Among 9 crystals of space group P4/mmm, we search for one with a formation energy of -2.66 eV/atom within 0.20 eV/atom, calculating each candidate separately with r2SCAN in VASP 6.6.1. For each candidate, the mean nearest-neighbour distance from earlier calculations is listed here.

| candidate | mean nearest-neighbour distance (Å) |
|---|---|
| CdPd | 2.833 |
| Ba2TaRuO6 | 2.156 |
| Ba3Zr2HfO9 | 2.264 |
| Ta3NbMo4 | 2.787 |
| LiHgO | 2.158 |
| PdIr | 2.734 |
| BaSc2SnO6 | 2.186 |
| AlSb | 2.720 |
| Sr3Zr2HfO9 | 2.234 |

Earlier results for crystals of space group P4/mmm show that those with a larger mean nearest-neighbour distance mostly have a higher formation energy. This guides the choice of the next candidate.

1. For PdIr, the first candidate, the result is 0.19 eV/atom.
2. Too high, then. Next is BaSc2SnO6, whose mean nearest-neighbour distance of 2.186 Å is smaller, and it yields -2.55 eV/atom.

This is the crystal we were looking for, so the search ends.